The task is to find a biaxial strain in the (0001) plane for Al2Ga6AsP7 (P3m1). At that biaxial strain in the (0001) plane, the band gap should be 1.74 eV, within 0.01 eV. Calculations with HSE06@PBE in GPAW 26.7.0 answer this. These calculations used fixed structures. They had been relaxed earlier with r2SCAN. The settings at which a calculation may be performed are restricted to 0, +0.75, +1.5 and +2.25 %.

The first run is at 0 %. It gives 2.01 eV. The first value was too high. It came from a setting at the end of the range. Every other setting lies on the same side. We try +1.5 % and get 1.86 eV. A straight line through the last two runs reaches the target at about +2.70 %. The nearest available setting is +2.25 %. It gives 1.74 eV. At +2.25 % the value is 1.74 eV. That is within the tolerance. The search is done after three runs.

Below is a summary of all runs. They follow the order in which they were carried out.

| strain (%) | band gap (eV) |
|---|---|
| 0 | 2.01 |
| 1.5 | 1.86 |
| 2.25 | 1.74 |